Finding a crystal with a set electron affinity among films with (11-20) faces

The goal is an electron affinity of 3.675 eV, to within 0.070 eV, among 12 films with (11-20) faces. Candidates are calculated one after another with r2SCAN+rVV10 in VASP 6.6.1. All crystal structures had been relaxed with r2SCAN before these calculations.

Earlier calculations give the following band gaps for the candidates.

| candidate | crystal structure | film | band gap (eV) |
|---|---|---|---|
| MgZnO2(11-20) | P3m1 | 4.9 Å | 2.67 |
| GeSnSeS(11-20) | R3m | 6.0 Å | 0.93 |
| GeSnTeSe(11-20) | R3m | 8.4 Å | 0.93 |
| MgTe(11-20) | wurtzite | 9.1 Å | 3.30 |
| Al2CO(11-20) | P-6m2 | 8.6 Å | 2.69 |
| Al2SbAs(11-20) | R3m | 4.2 Å | 2.02 |
| CsClO3(11-20) | R3m | 9.5 Å | 5.87 |
| Al2GaN3(11-20) | P-3m1 | 8.7 Å | 0.86 |
| MgSe(11-20) | – | 8 Å, Se at the surface | 3.47 |
| MgBeHgS3(11-20) | P3m1 | 5.8 Å | 2.45 |
| AlBN2(11-20) | P3m1 | 10.0 Å | 3.04 |
| Al3BiSbAs(11-20) | P3m1 | 8.6 Å | 0.96 |

In earlier results for films with (11-20) faces, band gaps and electron affinities mostly move in opposite directions: a larger band gap, a smaller electron affinity. The selection follows this trend.

MgSe(11-20) comes first and gives 3.128 eV. The result is below the target. We move to a smaller band gap and take MgZnO2(11-20) (2.67 eV), which gives 3.168 eV. The value falls short of the target, so the next candidate has a smaller band gap. Al2SbAs(11-20), at 2.02 eV, gives 3.652 eV. That is the crystal sought. Search complete after three runs.